### Which biaxial strain in its plane gives ZrBrN (single layer) the wanted minimum direct gap

Here I determine the biaxial strain in its plane at which ZrBrN (single layer) reaches a minimum direct gap of 1.99 eV, within 0.01 eV, by calculation with PBEsol in VASP 6.6.1. Only the following settings can be computed: -2, -1, 0, +1 and +2 %.

The first run, at +1 %, gives 1.93 eV.

Since the result is too low and a single run shows no direction, I add a run at +2 %. It yields 1.88 eV.

I draw a straight line through the last two results. It meets the target near -0.2 %, so I run at 0 %, the closest setting, and get 1.99 eV.

This satisfies the tolerance, so no further run is needed.

For reference, here are all the runs described above, in the order they were carried out.

| strain (%) | minimum direct gap (eV) |
|---|---|
| 1 | 1.93 |
| 2 | 1.88 |
| 0 | 1.99 |